Among 13 crystals that contain indium, we searched for one with a band gap of 0.511 eV, within 0.090 eV, calculating the band gap with PBEsol in SIESTA for one candidate at a time. All calculations used structures previously relaxed with r2SCAN.

The mean atomic mass, already known for every candidate, is listed in the following table.

| candidate | mean atomic mass (u) |
|---|---|
| Al2In4Sb5P (P3m1) | 96 |
| YSc2Ga2InN6 (Cm) | 43 |
| GaIn5P6 (P3m1) | 69 |
| In3BN4 (Pm) | 51 |
| Al2In4Sb5As (P3m1) | 100 |
| InAgSe2 (Amm2) | 95 |
| InBN2 (P-6m2) | 38 |
| Sr2AlInSn2 (P6_3mc) | 92 |
| Al4Ga3InN8 (Cm) | 34 |
| Al2In4Sb5N (P3m1) | 95 |
| AlGaIn2N4 (P3m1) | 48 |
| YScAlInN4 (Cm) | 41 |
| In2SiGeO7 (Cm) | 40 |

For crystals that contain indium, earlier results indicated that the band gap was mostly smaller when the mean atomic mass was higher. The choice of candidates followed this trend.

The calculation for Sr2AlInSn2, the first candidate, yielded 0.000 eV.

To raise the result, we selected GaIn5P6, whose mean atomic mass of 69 u was lower, and obtained 0.488 eV.

The result met the target of 0.511 eV within the tolerance, and this crystal was taken as the one sought.